## Finding a crystal with a chosen band gap among crystals of three elements

The aim is to find, among 12 crystals of three elements, one with a band gap of 3.318 eV within 0.200 eV. Candidates are calculated one at a time with PBEsol in GPAW 26.7.0. Structural relaxation had been carried out earlier with LDA, not with the method of these calculations. For all candidates the mean atomic mass is known in advance, as listed here.

```
candidate	mean atomic mass (u)
Zn4WO7 (F-43m)	46.45
LaGa3Pd (I-4m2)	90.90
Sr2IBr3 (P-6m2)	90.31
TiSiO4 (P-6m2)	23.32
CaWO4 (I4_1/a)	47.99
NaTaO3 (cubic perovskite)	50.39
Hf3TiN4 (Pm-3m)	79.92
GaAlAs2 (P3m1)	61.64
CsAu4Se3 (P4/mmm)	144.71
Si2SnO6 (C2)	30.10
Zn3TeC (Pmmm)	67.15
Ga3AlAs4 (P-4m2)	66.98
```

The choice is guided by earlier results for crystals of three elements: in these, a higher mean atomic mass mostly accompanies a smaller band gap. First, TiSiO4 is calculated, giving 3.884 eV. The result exceeds the target, so the search turns to a higher mean atomic mass. With Si2SnO6, whose mean atomic mass is 30.10 u, the value is 3.456 eV. Si2SnO6 meets the target with 3.456 eV, after two runs.